Which of 11 crystals of space group I-4m2 that contain tellurium has a density of 6.4 g/cm³, within 0.1 g/cm³? The density is calculated for one candidate at a time with r2SCAN in VASP.

For every candidate, the mean atomic mass is known in advance:

```
candidate    mean atomic mass (u)
Zn5TeS4                      58.3
In2CuAsTe2                  103.9
Ga2GeTe2Se2                  89.3
GeSb2Te4                    118.1
Ga2GeTe4                    103.2
MgHg2Te3                    134.7
SnAs2Te4                    111.3
Sc2SnTe4                    102.7
Ge4TeSeS2                    70.2
PbBiSbTe4                   149.8
KLiMgTe2                     65.1
```

A guide for the search comes from earlier results for crystals of space group I-4m2 that contain tellurium. Within this group, a higher mean atomic mass mostly goes with a higher density.

Starting with Zn5TeS4, the calculated density is 4.6 g/cm³. The value is too low, so the search turns to a higher mean atomic mass: SnAs2Te4, at 111.3 u, gives 6.2 g/cm³. Joining the last two results by a straight line gives a mean atomic mass of roughly 117.9 u for the target. The nearest candidate left is GeSb2Te4 (118.1 u), and it gives 6.2 g/cm³. The value is too low. We move to a higher mean atomic mass and take MgHg2Te3 (134.7 u), which gives 6.4 g/cm³. The deviation is within the tolerance. The crystal sought has therefore been found after four runs.